### The share of N replaced by P at which CrWN2 (P3m1) attains a prescribed density

The aim is to determine the share of N replaced by P at which the density of CrWN2 (P3m1) reaches 11.07 g/cm³ to within 0.10 g/cm³. The question is addressed through calculations with PET-OMat-S in UPET 0.3.1. Runs were possible at 0, 25, 50, 75 and 100 % only, and the discussion below is confined to these settings.

A first run is made at 100 %, yielding 9.12 g/cm³. With the initial run placed at the end of the range and its result lying below the target, every remaining candidate setting lies on a single side. Of these, 75 % is taken next, and it gives 9.51 g/cm³.

The previous step brought the value closer to the target without reaching it. Continuing in the same direction, a run at 50 % yields 10.26 g/cm³. Linear estimation from the two latest runs suggests a setting of about 23 %. The nearest available choice, 25 %, is calculated next and yields 11.02 g/cm³. With this result, the target of 11.07 g/cm³ is met within the tolerance, and the search concludes after four runs.